I ask which of 10 single layers has an electron affinity of 4.143 eV, within 0.090 eV, and calculate the electron affinity for one candidate at a time with PBE+D3(BJ) in ABINIT 10.8.3.

The band gap of each candidate is known from earlier calculations and is listed below.

```
candidate  band gap (eV)
PbI2               2.591
CdI2               2.434
MgCdCl4            4.227
ZnCdCl4            4.083
Na2SnH6O6          3.871
MgI2               3.638
Bi2S3              1.150
Bi2TeSe2           1.182
Sb2S3              0.750
CdI2O6             3.362
```

For single layers, earlier results show that a smaller electron affinity mostly comes with a larger band gap. This guides my choice among the candidates.

A first calculation, for CdI2O6, gives an electron affinity of 3.032 eV. That is too low, so I turn to a crystal with a smaller band gap: CdI2, whose band gap is 2.434 eV. It gives 3.839 eV. Too low. I therefore pick Bi2TeSe2, whose band gap is smaller at 1.182 eV, and obtain 4.719 eV. After three runs, I have not found a suitable crystal. The results and the search rule place the band gap of the wanted crystal between 1.182 eV and 2.434 eV, and no candidate left untried lies in that interval. The nearest value I obtained was 3.839 eV, for CdI2.